This entry looks for a maximum zone-centre phonon frequency without LO shift of 785.17 cm⁻¹, to within 30.00 cm⁻¹, among 8 crystals that contain zirconium, calculating one candidate at a time with PET-OMAD-S in UPET 0.3.1.

Previous calculations give these bulk moduli for the candidates.

\begin{tabular}{lrr}
\hline
candidate & structure & bulk modulus (GPa) \\
\hline
ZrMoO4F2 & Pmmm & 140.7 \\
ZrZnCu2Se4 & I-4 & 66.9 \\
ZrTi2VSi4 & Pmmm & 135.5 \\
ZrCdO3 & R-3 & 145.1 \\
ZrB & rock salt & 135.8 \\
ZrSiGe4N8 & R3m & 235.4 \\
ZrAg & P4/nmm & 110.0 \\
ZrBe12 & I4/mmm & 118.9 \\
\hline
\end{tabular}

Earlier results for crystals that contain zirconium show that those with a higher bulk modulus mostly have a higher maximum zone-centre phonon frequency without LO shift. This guides the choice among the candidates.

The search starts with ZrSiGe4N8, whose maximum zone-centre phonon frequency without LO shift comes out at 944.51 cm⁻¹.

The result lies above the target, so the search moves to a lower bulk modulus. ZrMoO4F2, at 140.7 GPa, gives 897.41 cm⁻¹.

Too high. Next is ZrBe12, which has a lower bulk modulus (118.9 GPa), giving 802.57 cm⁻¹.

That matches the target within tolerance, and the search ends with this crystal.